## Screening crystals of three elements for a desired maximum zone-centre phonon frequency without LO shift

Which of 13 crystals of three elements has a maximum zone-centre phonon frequency without LO shift of 441.67 cm⁻¹, within 20.00 cm⁻¹? The maximum zone-centre phonon frequency without LO shift is calculated with PBEsol in GPAW 26.7.0, one candidate at a time.

The table below lists the volume per atom for each candidate, taken from earlier calculations.

| candidate | volume per atom (Å³) |
|---|---|
| NiRuSi2 (P2_1) | 12.01 |
| GaBAs2 (R3m) | 18.16 |
| NaAuSe (P6_3/mmc) | 22.70 |
| CaMgGe (half-Heusler) | 25.31 |
| Zn3Te2Se (I-4m2) | 25.87 |
| Lu2Si2O7 (Fd-3m) | 9.85 |
| Co2AgIr (P4/mmm) | 13.04 |
| BaPbBi2 (P4/mmm) | 32.48 |
| CsKF2 (P4/mmm) | 23.24 |
| CsLiS (P6_3/mmc) | 26.98 |
| KAgI2 (P-3m1) | 33.71 |
| Pb3SeS2 (I4/mmm) | 26.52 |
| SiGe2Pb (P-4m2) | 25.87 |

Among crystals of three elements, a larger volume per atom has in earlier results mostly gone with a lower maximum zone-centre phonon frequency without LO shift. The search makes use of this. First, CsKF2 is calculated, giving 206.42 cm⁻¹. This is too low, so a crystal with a smaller volume per atom is taken next: Co2AgIr, whose volume per atom is 13.04 Å³. It gives 244.67 cm⁻¹. As the value is below the target, Lu2Si2O7 is tried next, having a smaller volume per atom (9.85 Å³). It yields 791.45 cm⁻¹. The last two results, joined by a straight line, point to a volume per atom near 11.89 Å³. The closest remaining candidate, NiRuSi2 (12.01 Å³), gives 444.13 cm⁻¹. This crystal fulfils the requirement. No further candidates are examined.